Target: a density of states near the Fermi level of 2.37 states/eV per atom for La (fcc), within 0.04 states/eV per atom, reached by adjusting the thickness of a film with (001) faces. Each run is an r2SCAN calculation in VASP. Runs can be performed at the following settings only: 5.1, 10.3, 15.4 and 20.6 Å.

The search begins at 20.6 Å, which gives 1.66 states/eV per atom.

The result from the first run, made at one end of the settings, is too low. The search is thus confined to one side, and 15.4 Å follows. The value obtained is 1.67 states/eV per atom.

The direction was right, the step too short. The next run, at 10.3 Å, gives 1.89 states/eV per atom.

The last change moved toward the target without reaching it. At 5.1 Å, further along, 2.38 states/eV per atom is obtained.

This is close enough to the target. The search was completed in four runs.